# Selecting a crystal by defect formation energy among yttrium vacancies

Of 16 yttrium vacancies, one with a defect formation energy of 4.43 eV, within 0.50 eV, is sought. Each candidate is calculated in turn with PBEsol in VASP. The outward shift of the neighbours of each candidate is known from earlier calculations:

| candidate | crystal structure | defect | mean outward shift of neighbours (Å) |
|---|---|---|---|
| Y2O3 | Ia-3 | Y vacancy (site 1 of 2), cell of 39 atoms | 0.24 |
| YSe | rock salt | Y vacancy, cell of 31 atoms | -0.06 |
| YAlO3 | Imma | Y vacancy, cell of 39 atoms | 0.16 |
| YAgO2 | P6_3/mmc | Y vacancy, cell of 31 atoms | 0.26 |
| Y2Al3N5 | R-3m | Y vacancy, cell of 39 atoms | 0.08 |
| YSc2InN4 | R3m | Y vacancy, cell of 31 atoms | 0.13 |
| YMg | P-6m2 | Y vacancy (next to 3 Mg and 9 Y), cell of 23 atoms | -0.01 |
| YIn2N3 | P-3m1 | Y vacancy, cell of 23 atoms | 0.13 |
| YHSe | P-6m2 | Y vacancy, cell of 23 atoms | 0.06 |
| YSb | rock salt | Y vacancy, cell of 31 atoms | -0.04 |
| YRu2Si2 | I4/mmm | Y vacancy, cell of 24 atoms | 0.00 |
| Y2Sc2AlN5 | R3m | Y vacancy (site 1 of 2), cell of 29 atoms | 0.16 |
| YB2C2 | P4/mbm | Y vacancy, cell of 39 atoms | 0.00 |
| YRh2 | cubic Laves | Y vacancy, cell of 23 atoms | -0.06 |
| NaYS2 | R-3m | Y vacancy, cell of 27 atoms | 0.09 |
| Y3AlGaN5 | Cm | Y vacancy (site 3 of 3), cell of 29 atoms | 0.17 |

Among yttrium vacancies, a larger outward shift of the neighbours has mostly gone with a higher defect formation energy in earlier results. The choice of candidate follows this trend.

The first candidate is the Y vacancy in YIn2N3. Its defect formation energy: 8.39 eV.

Too high, so a crystal with a smaller outward shift of the neighbours is next: the Y vacancy in YHSe, with outward shift of the neighbours 0.06 Å. It gives 9.06 eV.

With the Y vacancy in YHSe, the result moved away from the target. The rule of thumb fails here, so outward shift of the neighbours is not the only factor. The search continues. Since the last result is too high, the next candidate has a smaller outward shift of the neighbours: the Y vacancy in YSb, at -0.04 Å, giving 4.76 eV.

The target is 4.43 eV, and this crystal meets it. Total: three runs.